**Which of the crystals that contain strontium reaches a given volume per atom**

To find a crystal with a volume per atom of 21.80 Å³, within 0.70 Å³, candidates from a set of 17 crystals that contain strontium are calculated one by one. The calculations use PBEsol+D3 in SIESTA. Below, the candidates are listed with their mean atomic mass, which did not need to be calculated for the search.

| candidate | mean atomic mass (u) |
|---|---|
| SrCd2P2 (P-3m1) | 74.88 |
| SrMgSe2 (R-3m) | 67.47 |
| BaSrCl4 (P4/mmm) | 61.12 |
| SrCaS2 (P4/mmm) | 47.95 |
| SrF2 (fluorite) | 41.87 |
| BaSrO4 (Cmmm) | 48.16 |
| Sr2AuSb (Heusler) | 123.49 |
| BaSrCd4P4 (C2/m) | 79.85 |
| SrBiIO2 (Cmcm) | 91.10 |
| SrSe (rock salt) | 83.30 |
| SrCO3 (R-3c) | 29.53 |
| SrCaO4 (I422) | 31.95 |
| Sr2Au2AsP (P-6m2) | 112.51 |
| BaSrO4 (I422) | 48.16 |
| SrGaSiH (P3m1) | 46.61 |
| SrSiO3 (cubic perovskite) | 32.74 |
| SrO (rock salt) | 51.81 |

Earlier results for crystals that contain strontium show that those with a higher mean atomic mass mostly have a larger volume per atom. This guides the choice of candidates.

The search starts with Sr2AuSb, whose volume per atom turns out to be 28.98 Å³. That is above the target. The next candidate therefore has a lower mean atomic mass: SrBiIO2, at 91.10 u, which gives 21.95 Å³. The search stops here, since this crystal is the one that was looked for.